At which biaxial strain in the (001) plane does the strain normal to the plane of TiTa2NbC4 (Cmmm) come to 1.174 %, within 0.100 %? Calculations with MACE-MPA-0 in MACE are used to answer this. The available settings are limited to -1.6, -0.8, +0.8 and +1.6 %.

Starting at +1.6 %, the result is −1.028 %.

The next run uses +0.8 % and gives −0.524 %. It was chosen because the value so far is too low and a crystal that is stretched in a plane usually gets thinner across it.

The last two runs define a straight line that meets the target at about −1.90 %. Running at the nearest available setting, −1.6 %, gives 1.116 %.

The value falls inside the tolerance, which ends the search.